## Strain along [001] under uniaxial stress that gives Ti3Mo5N8 (Pmm2) the wanted density

Calculations with r2SCAN in VASP are used to find a suitable strain along [001] under uniaxial stress for Ti3Mo5N8 (Pmm2). The target is a density of 7.73 g/cm³. The tolerance is 0.01 g/cm³. Calculations are restricted to the settings -1.5, 0, +1.5 and +3 %.

The search starts at −1.5 %. The result is 7.79 g/cm³.

The value so far is too high. Since stretching a crystal usually lowers its density, the next setting is taken from the side this points to. That setting is 0 %. It gives 7.73 g/cm³.

The result is close enough to the target. The search finishes after two runs.